Which pressure gives Li2O (antifluorite) a band gap of 4.959 eV, to a tolerance of 0.010 eV? Runs with PBEsol in Elk 10.4.9 settle the question. All structures used here had first been relaxed with r2SCAN. Results can be obtained at 0, 4, 8, 12 and 16 GPa and at no other setting.

A first run at 0 GPa gives 4.892 eV.

The search began at the end of the range. That first value was too low. So the remaining settings all lie on one side. Next comes 4 GPa, which gives 4.964 eV.

That result lies within the tolerance, and the search is complete.